A formation energy of -0.4225 eV/atom, to within 0.0100 eV/atom, is sought among 10 crystals of space group Pm that contain boron. One candidate at a time is calculated with LDA in VASP 6.6.1.

For each candidate, the volume per atom from earlier calculations is given in the table below.

| candidate | volume per atom (Å³) |
|---|---|
| Mn2Fe5CoB4 | 8.246 |
| Mn2Fe5PtB4 | 8.777 |
| Al2InBAs4 | 21.041 |
| Al2InBSb4 | 26.743 |
| FeCoPt2B4 | 9.126 |
| FeCo2NiB4 | 7.443 |
| Mn2Fe5NiB4 | 8.279 |
| In7BAs2P6 | 23.525 |
| FeCoNi2B4 | 7.533 |
| Al2InBP4 | 18.677 |

Earlier results for crystals of space group Pm that contain boron show that a larger volume per atom mostly goes with a higher formation energy. This is used to guide the choice of candidates. The search is begun with FeCo2NiB4, for which -0.4944 eV/atom is obtained. As the value lies below the target, FeCoPt2B4 is selected, having a larger volume per atom of 9.126 Å³. It gives -0.2589 eV/atom. A straight line through the last two results puts the target at a volume per atom of about 7.957 Å³. Of the candidates left, Mn2Fe5CoB4 comes nearest, at 8.246 Å³. It gives -0.4234 eV/atom. The crystal looked for is thus identified, its result matching the target of -0.4225 eV/atom.